Screening crystals that contain oxygen for a target minimum direct gap

Calculations with PBE0 in VASP were run on one candidate at a time to find which of 15 crystals that contain oxygen had a minimum direct gap of 1.6 eV, within 0.2 eV. The geometries had been relaxed with a different method, PBEsol, prior to these calculations. The candidates and their known mean atomic mass were as follows.

```
candidate	mean atomic mass (u)
ZnCdSi2O6 (R3)	33.0
SiCO4 (F-43m)	17.3
HfSnO4 (Pmma)	60.2
HfSiO4 (F-43m)	45.1
Sr2InPO6 (Fm-3m)	41.7
BaZrO3 (cubic perovskite)	55.3
BaSrTi2O6 (R3m)	41.7
Hf3TiO8 (P-43m)	59.3
LaPO4 (P6_222)	39.0
ZnCdO2 (P-4m2)	52.4
SnO2 (P3_121)	50.2
HfWO5 (Pmma)	63.2
ZrO2 (P2_1/c)	41.1
BaSrTi2O6 (Imm2)	41.7
CdSnO3 (Pnma)	55.8
```

In earlier results for crystals that contain oxygen, a smaller minimum direct gap was mostly found where the mean atomic mass was higher. This trend guided the search. Starting with BaSrTi2O6 (R3m), the result was 4.3 eV. Since the last result exceeded the target, HfSnO4 was tried next, as its mean atomic mass of 60.2 u was higher. It gave 5.5 eV. The result for HfSnO4 moved away from the target, against the rule of thumb, so mean atomic mass was not all that counted. The search continued. To bring the value down toward the target, HfWO5 was taken next for its higher mean atomic mass of 63.2 u. The result was 1.7 eV. HfWO5 reached the target of 1.6 eV with a result of 1.7 eV.